An ionisation energy of 5.844 eV, with a tolerance of 0.040 eV, is to be found among 10 films that contain zinc. Each candidate is calculated separately with PBE+D3 in SIESTA. The following table lists the previously calculated band gap of each candidate.

| candidate | crystal structure | film | band gap (eV) |
|---|---|---|---|
| ZnSnO3(0001) | R-3 | 9.5 Å | 1.908 |
| MgZnTe2(11-20) | P3m1 | 4.4 Å | 3.059 |
| MgZn3CdSe5(11-20) | R3m | 4.1 Å | 2.696 |
| Zn5Se3O2(110) | – | 10 Å, O at the surface | 0.553 |
| MgZnSe2(11-20) | R3m | 4.1 Å | 2.940 |
| ZnSe(110) | zinc blende | 15.9 Å | 1.748 |
| ZnCdTeSe(11-20) | R3m | 8.6 Å | 1.637 |
| Zn3Te2S(10-10) | – | 11 Å, S at the surface | 1.629 |
| ZnO(10-10) | wurtzite | 5.6 Å | 1.534 |
| ZnHg2Te3(010) | Imm2 | 13.8 Å | 0.918 |

The choice was guided by a trend seen in earlier results for films that contain zinc: a larger band gap mostly comes with a higher ionisation energy.

For Zn3Te2S(10-10), taken as the first candidate, 5.344 eV is obtained. This is too low, so a crystal with a larger band gap is taken next: MgZn3CdSe5(11-20), with a band gap of 2.696 eV. It gives 5.936 eV. The value is too high. A candidate with a smaller band gap, ZnSnO3(0001) at 1.908 eV, was calculated next and yields 6.883 eV. The result for ZnSnO3(0001) moved away from the target, against the rule of thumb, so band gap is evidently not all that matters. The search is continued. As the result is above the target, ZnCdTeSe(11-20) was chosen next for its smaller band gap (1.637 eV). This gives 5.544 eV. A linear estimate from the last two results places the target near a band gap of 1.698 eV. The closest remaining candidate is ZnSe(110), at 1.748 eV, which gives 5.846 eV. This is therefore the crystal that was being looked for, with the target of 5.844 eV met within tolerance.